### Dependence of the lattice parameter a of GeS2 (P4_2/nmc) on share of Ge replaced by Sn

Target: a lattice parameter a of 3.63 Å ± 0.01 Å for GeS2 (P4_2/nmc). Setting varied: share of Ge replaced by Sn. Method: PBE+D3(BJ) in GPAW. Runs are available only at 0, 25, 50, 75 and 100 %.

The first run, at 75 %, gives 3.69 Å. The value exceeds the target. With a single point the direction is unknown, so the next run is at 100 %, giving 3.76 Å. A straight line through the last two runs reaches the target at about 54 %. The nearest available setting, 50 %, gives 3.63 Å. This meets the target of 3.63 Å within the allowed deviation. No further runs are needed.